## Which biaxial strain in the (0001) plane gives the target mean nearest-neighbour distance for ReSnSe2S2 (P3m1)

Using CP2K with rev-vdW-DF2, I looked for the biaxial strain in the (0001) plane at which the mean nearest-neighbour distance of ReSnSe2S2 (P3m1) came to 2.578 Å, allowing a deviation of 0.001 Å. Only the settings 0, +0.5, +1 and +1.5 % were available for runs, so I could not check anything in between.

The first run, at 0 %, gave 2.573 Å. Since stretching a crystal usually moves its atoms apart and the current value was too low, the next run went to +1 %. That run gave 2.583 Å. The last two runs, joined by a straight line, pointed to about +0.50 %. The closest setting I could use was +0.5 %, and it gave 2.578 Å. The result was within the tolerance, which ended the search after three runs.